At what shear strain between [001] and [010] does HfMo3N4 (P2/m) attain a mean nearest-neighbour distance of 2.141 Å, to within 0.003 Å? Calculations with r2SCAN in VASP 6.6.1 are used to answer this. Within this study, a crystal can be evaluated at 0, +2.25, +4.5 and +6.75 % only.

The initial setting is 0 %. This gives 2.191 Å. The first run used the extreme setting, and the value it gave is too high. Only settings on one side of the range remain, so +2.25 % is tried next. It gives 2.178 Å.

According to a linear estimate based on the last two runs, the target should be met at about +8.7 %. At +6.75 %, the nearest setting that can be used, the result is 2.139 Å. This is within the tolerance around the target, and no further runs are needed. The search required three runs in total.